We want the minimum direct gap of Hf2TiS6 (single layer) at 0.616 eV, within 0.006 eV, and need the biaxial strain in its plane that gets us there. Method: PBEsol, program: Quantum ESPRESSO 7.5. The available settings are limited to -0.5, 0, +0.5 and +1 %, and the answer must be sought among these.

Run 1 at +0.5 % gives 0.577 eV. That falls short, but one run isn't enough to pick a direction. At −0.5 % we get 0.497 eV. Going by a linear estimate, about +0.99 %. The nearest setting is +1 %, giving 0.615 eV. This falls within the tolerance of the target, and the search ends after three runs.